# Screening crystals of space group Cm for a chosen value of the minimum direct gap

To find which of 11 crystals of space group Cm reaches a minimum direct gap of 1.03 eV within 0.10 eV, the candidates are calculated one by one with GLLB-SC in GPAW. Prior to the calculations reported here, each structure was relaxed with PBE. Already known for all candidates, the mean atomic mass is collected in the table below.

\begin{tabular}{lr}
\hline
candidate & mean atomic mass (u) \\
\hline
Ga3As2P & 65.00 \\
ScGa3O6 & 35.01 \\
ZrSiC2 & 35.83 \\
Si4GeC5 & 24.50 \\
Zn2CdSe2S & 72.20 \\
Al5InAs6 & 58.27 \\
Cd2SeS & 83.96 \\
Al2AsP & 39.96 \\
Al5InN6 & 27.81 \\
Ge3TeSeS & 76.09 \\
Zn4TeS3 & 60.66 \\
\hline
\end{tabular}

Within crystals of space group Cm, earlier results show that the minimum direct gap is mostly smaller where the mean atomic mass is higher. This tendency guides the selection.

Starting with Al5InAs6, the calculation gives 2.23 eV. To bring the value down, the next candidate is Ge3TeSeS, whose mean atomic mass is higher at 76.09 u. The result is 1.06 eV. Since the result is close enough to the target of 1.03 eV, this is the crystal sought, found after two runs.